### Finding the biaxial strain in the (0001) plane that brings ZnCdO2 (R3m) to a chosen density

To find where the density of ZnCdO2 (R3m) comes to 6.05 g/cm³, within 0.01 g/cm³, we vary the biaxial strain in the (0001) plane and calculate each setting with PBE in SIESTA 5.4.2. Each candidate setting must come from this list: -1, -0.5, 0, +0.5 and +1 %.

At 0 %, the calculation returns 5.98 g/cm³. The value so far is too low. Since stretching a crystal usually lowers its density, the next run moves to -0.5 %, which gives 6.02 g/cm³. Drawing a straight line through the two latest points puts the target near -0.88 %. At -1 %, the nearest setting we can use, the value is 6.05 g/cm³. The value falls inside the tolerance around the target, which ends the search after three runs.